At which biaxial strain in the (001) plane does the volume per atom of Ni7PdSi8 (Cm) reach 12.36 Å³, to within 0.02 Å³? Calculations with MACE-MPA-0 in MACE can answer that. Runs are possible at -3, -2, -1 and 0 %, and at no other settings.

To begin with, a calculation at -1 % yields 12.31 Å³.

It is well established that stretching a crystal usually gives it more volume. Given that the current value is too low, 0 % is the natural next choice, and it yields 12.42 Å³.

The two neighbouring settings -1 % and 0 % straddle the target of 12.36 Å³, but neither result is close enough to count. The smaller miss belongs to -1 %, with 12.31 Å³. Joining the two results with a straight line puts the target at about -0.5 %.